Films with (11-20) faces: screening by surface energy

Candidates are 10 films with (11-20) faces. Want surface energy at 1.298 J/m², within 0.050 J/m². PET-OMAD-S in UPET 0.3.1, one at a time.

Known from earlier runs: the mean nearest-neighbour distance of each candidate. See the table.

```
candidate	crystal structure	film	mean nearest-neighbour distance (Å)
Zn2TeS(11-20)	P3m1	8.1 Å	2.3542
Al4AuPd(11-20)	R-3m	4.2 Å	2.4982
TaNbCN(11-20)	R-3m	7.8 Å	2.1171
Al4SbP3(11-20)	R3m	4.0 Å	2.3417
Hg2AsI(11-20)	R3m	4.5 Å	2.5948
Li5Mg(11-20)	P-6m2	7.7 Å	2.9709
ZnCd2Hg2Te5(11-20)	R3m	4.6 Å	2.6934
AuSbTe2(11-20)	R3m	8.3 Å	2.7237
Ni2Ge(11-20)	P6_3/mmc	6.0 Å	2.3827
Al3AsN2(11-20)	P3m1	6.5 Å	1.9385
```

Among films with (11-20) faces, earlier results link a larger mean nearest-neighbour distance to a lower surface energy in most cases. The choice follows this. Began with Hg2AsI(11-20), which gives 0.074 J/m². This is below the target, so a crystal with a smaller mean nearest-neighbour distance is next: TaNbCN(11-20), with 2.1171 Å. It gives 2.970 J/m². From the last two results, a straight line points to a mean nearest-neighbour distance of about 2.3929 Å. Ran Ni2Ge(11-20) (2.3827 Å): 1.452 J/m². Too high. Next comes Al4AuPd(11-20), whose mean nearest-neighbour distance is larger at 2.4982 Å. Its result is 1.322 J/m². So this crystal meets the target of 1.298 J/m². Search finished after four runs.